The question is which biaxial strain in the (0001) plane gives MoTeSe (P-6m2) a minimum direct gap of 1.27 eV, allowing 0.02 eV. It is settled by HSE06@PBE calculations in GPAW 26.7.0. All structures were first relaxed with rev-vdW-DF2. The data cover the settings -2, -1, 0, +1 and +2 % and no others.

At 0 %, the starting point, the result is 1.14 eV.

The result falls short of the target. To find the direction, a second run follows at +2 % and yields 0.93 eV.

On a straight line through the previous two results the target falls at about -1.2 %. Running at -1 %, the nearest setting, gives 1.26 eV.

With that, the result lies within the tolerance, and the search stops after three runs.